This search looked for a crystal among 11 films that contain hafnium whose electron affinity was 2.66 eV to within 0.10 eV. Each candidate was calculated separately with PBEsol in GPAW.

Earlier calculations had already given band gap for every candidate. These values are listed below.

```
candidate	crystal structure	film	band gap (eV)
HfC(110)	zinc blende	3.5 Å	0.6
HfTiO4(110)	I4_1md	7.1 Å	2.6
Cs2HfCl6(111)	Fm-3m	17.9 Å	4.1
BaSrHf2O6(100)	I-42m	11.6 Å	3.7
Hf2In2O7(010)	C2/m	13.5 Å	2.6
ZrHfSe4(100)	I-4m2	10.5 Å	0.5
Zr3Hf2O10(100)	–	9 Å, Hf at the surface	3.2
HfGeTe4(110)	Cmc2_1	7.7 Å	0.6
HfSnO4(100)	Cmmm	13.6 Å	1.5
RbHfAgTe3(001)	P2_1/m	10.0 Å	0.7
HfGeN2O(010)	Cc	12.3 Å	1.9
```

Earlier results for films that contain hafnium showed that those with a larger band gap mostly had a smaller electron affinity. This guided the choice of candidates.

Starting with HfC(110), the result was 3.21 eV. Since the last result exceeded the target, HfSnO4(100) was tried next, as its band gap of 1.5 eV was larger. It gave 6.08 eV. HfSnO4(100) went against the expected trend, moving the result away from the target. Since band gap did not account for this alone, the search continued. Being too high, the value called for a crystal with a larger band gap. Cs2HfCl6(111), at 4.1 eV, was chosen and gave 2.66 eV. This crystal was within the tolerance of the target, and the search ended after three runs.